The target is a longitudinal speed of sound of 3.8 km/s, within 0.2 km/s. There are 11 crystals that contain indium to choose from. Each is calculated in turn with PBE in VASP 6.6.1.

Earlier calculations give the volume per atom of each candidate. The table lists these values.

```
candidate	structure	volume per atom (Å³)
GaIn3Bi4	P-43m	38.505
InAlN2	P4/mmm	11.028
GaInN2	R-3m	11.394
Al3GaIn2P6	Cm	22.545
Ga2InAs2P	P3m1	24.685
Al2InCuO4	P-6m2	11.207
Sc4AlInN6	C2/m	11.301
Ga2InAsP2	Imm2	23.562
Al2GaInSb4	P-4m2	31.629
Sc4InN5	I4/m	11.840
ScInCu2	Heusler	16.607
```

We choose candidates using a trend in earlier results for crystals that contain indium. In these, the longitudinal speed of sound is mostly lower when the volume per atom is larger.

We start with Al3GaIn2P6, which gives 6.1 km/s. The result is above the target. The next choice is Al2GaInSb4, with a larger volume per atom of 31.629 Å³. It gives 4.1 km/s. The value exceeds the target. GaIn3Bi4, whose volume per atom is larger at 38.505 Å³, is calculated next. It gives 2.7 km/s. The search is complete, and it found nothing. Following the search rule, the wanted crystal should have a volume per atom from 31.629 Å³ to 38.505 Å³. Not one of the untried candidates lies in this span. Over three runs, the closest value was 4.1 km/s, for Al2GaInSb4.